### Crystals that contain calcium: search for a crystal with the required band gap

The objective was a band gap of 3.03 eV, within 0.20 eV, from one of 13 crystals that contain calcium. Candidates were calculated one after another in GPAW with r2SCAN. Before these calculations, all structures were relaxed with PBEsol. The mean atomic mass of each candidate was already known and is listed below.

```
candidate	structure	mean atomic mass (u)
Ca4Li2CdAg	R-3m	49.3
CaCd2As2	P-3m1	82.9
CaTiO2F2	R3m	26.3
Ca3Ag	Cu3Au type	57.0
CaF2	Pnnm	26.0
CsCaHfNbO6	F-43m	54.0
SrCaTi2O6	I-42m	31.9
CaTl	CsCl type	122.2
CaMgO2	R-3m	24.1
Rb2Ca2SbAs	P4mm	74.6
CaNiGeH	P4/nmm	43.1
CaCrO4	I4_1/amd	26.0
Ca2AsCl	P3m1	47.6
```

Earlier results for crystals that contain calcium showed that those with a higher mean atomic mass mostly had a smaller band gap. This trend was used to choose the next candidate. The search started with CaTl, which gave 0.00 eV. The value was below the target. CaCd2As2 followed, with a lower mean atomic mass of 82.9 u, and yielded 0.84 eV. To bring the value up, a lower mean atomic mass was needed. CsCaHfNbO6, at 54.0 u, was calculated and returned 2.94 eV. This crystal satisfied the criterion, and the search was closed.